Tuning the volume per atom of Ge7Pb (P3m1) by varying the strain along [0001] under uniaxial stress

For Ge7Pb (P3m1), which strain along [0001] under uniaxial stress gives a volume per atom of 26.22 Å³, to within 0.03 Å³? Calculations with PBE, run in GPAW, will tell us. The set of available settings is limited to -2, -1, 0, +1 and +2 %.

At 0 %, the first calculation gives 26.05 Å³.

Our value is too low. It is known that stretching a crystal usually gives it more volume, so the search continues with +1 %. This gives 26.23 Å³.

This result is close enough to the target, so no further runs are needed.